At what biaxial strain in the (111) plane does the volume per atom of ZnCu (CsCl type) come to 13.230 Å³, within a tolerance of 0.020 Å³? Calculations with SevenNet-0 in SevenNet are used to find out. Calculations for this entry are available only at -1, 0, +1 and +2 %.

At 0 %, the starting point, the calculation yields 12.979 Å³. So far the result is too low. It is known that stretching a crystal usually gives it more volume, so +1 % is the natural next step, and it gives 13.101 Å³.

A straight line through the last two runs reaches the target at about +2.1 %. The nearest available setting is +2 %, which gives 13.234 Å³. This result lies within the tolerance, and the search ends.